Goal for Ta6CN2 (P-31m): find the share of Ta replaced by Nb at which its density reaches 15.16 g/cm³, within 0.40 g/cm³. We calculate this with PBE in VASP. The available settings are limited to 0, 33.3, 66.7, 83.3 and 100 %, and the answer must be sought among these.

Starting point 66.7 %, result 10.43 g/cm³. That is too low, and one run doesn't show which way to go, so we tried 33.3 % next. It gives 12.83 g/cm³. The linear estimate says about 1 %. We ran the nearest available setting, 0 %, and got 15.23 g/cm³. That is within the tolerance, so the search stops here after three runs.